### Looking for the right maximum zone-centre phonon frequency without LO shift among crystals of space group C2

Calculations with PET-MAD-S 1.6 in UPET are made one candidate at a time, to find which of 9 crystals of space group C2 has a maximum zone-centre phonon frequency without LO shift of 650 cm⁻¹, within 20 cm⁻¹. Previous calculations supply the mean nearest-neighbour distance for all of the candidates, collected here.

| candidate | mean nearest-neighbour distance (Å) |
|---|---|
| TaNbN2 | 2.0761 |
| Cd2Pb2Sb3P | 2.6863 |
| Sc3InB2N6 | 1.7377 |
| Zr3Ge3N8 | 1.8889 |
| HfTiN2 | 2.1632 |
| Au4N3F3 | 2.0311 |
| Sc2In2P3F3 | 2.2675 |
| In2B3N5 | 1.6095 |
| Ga2AsP | 2.3909 |

For crystals of space group C2, earlier calculations suggest that the maximum zone-centre phonon frequency without LO shift is mostly lower when the mean nearest-neighbour distance is larger. The choice of candidates follows that trend.

To begin, Ga2AsP is calculated. Its maximum zone-centre phonon frequency without LO shift is 348 cm⁻¹.

Since the value is below the target, Au4N3F3 follows, its mean nearest-neighbour distance of 2.0311 Å being smaller. It returns 639 cm⁻¹.

That matches the target of 650 cm⁻¹, so this crystal is the one sought.